Selecting among crystals that contain gallium by estimated Vickers hardness

To find a crystal among 10 crystals that contain gallium with an estimated Vickers hardness of 5.0 GPa to within 0.1 GPa, sequential PET-OMat-S calculations were carried out in UPET.

Values of the formation energy from earlier calculations were available for all candidates and are given below.

```
candidate          formation energy (eV/atom)
Al2GaSb2As (Imm2)                      -0.216
AlGaInAs3 (Pm)                         -0.330
AlGa3In2N6 (Cm)                        -0.438
AlGa5As6 (P3m1)                        -0.357
AlGa5Sb6 (P31m)                        -0.138
Ga3In2As3P2 (Cm)                       -0.295
Ga7Sb2As2P3 (R3m)                      -0.262
Al3GaSbAs2P (Cm)                       -0.363
GaIn2Sb3 (I-4m2)                       -0.110
AlGa3Sb2As2 (P1)                       -0.223
```

Candidates were chosen according to earlier findings for crystals that contain gallium, in which a higher formation energy mostly accompanied a lower estimated Vickers hardness. For Al3GaSbAs2P, calculated first, the estimated Vickers hardness came out as 5.5 GPa. As the result was too high, AlGa5As6 followed, with a higher formation energy of -0.357 eV/atom. It gave 5.9 GPa. Against the expected tendency, AlGa5As6 gave a value further from the target. The formation energy was therefore not the only factor, and the search went on. To lower the result, we selected AlGaInAs3, whose formation energy of -0.330 eV/atom was higher, and obtained 5.0 GPa. This crystal was accordingly the one sought, and no further candidates were examined after three runs.